Finding the pressure that gives LaYCr2O6 (R3) a set density

Target: a density of 6.31 g/cm³ for LaYCr2O6 (R3), within 0.01 g/cm³. Calculations with PBE in GPAW search over pressure. Runs can be made at 0, 2.5, 5 and 7.5 GPa and at no other settings.

Starting at 0 GPa gives 6.12 g/cm³. The current value is too low. As pressure raises the density, the search steps to 5 GPa and obtains 6.31 g/cm³. That is close enough to 6.31 g/cm³, within tolerance, so no further run is made.